The bulk modulus as a criterion for choosing among crystals of space group Imm2 that contain nitrogen

Among 10 crystals of space group Imm2 that contain nitrogen, one with a bulk modulus of 207 GPa, within 7 GPa, is wanted. Calculations with PET-MAD-S 1.6 in UPET treat one candidate at a time. For each candidate, the formation energy is already known from previous calculations. The table below shows these values.

```
candidate  formation energy (eV/atom)
In3AsPN                        -0.151
TiMoN2                         -1.236
TiNb3N4                        -1.500
VMoN2                          -0.955
Ga3AsPN                        -0.303
Ti2Mo2CN                       -0.738
Al3AsPN                        -0.691
Ti3MoN2                        -1.250
Ga2In3N5                       -0.300
TaNb2CN2                       -1.031
```

Among crystals of space group Imm2 that contain nitrogen, a higher formation energy has in earlier results mostly gone together with a lower bulk modulus. The search draws on this tendency.

The search starts with Al3AsPN. The result is 101 GPa.

The result falls short of the target. We therefore turn to Ti3MoN2, whose formation energy of -1.250 eV/atom is lower. Its value is 206 GPa.

The tolerance is satisfied. The search ends with this crystal.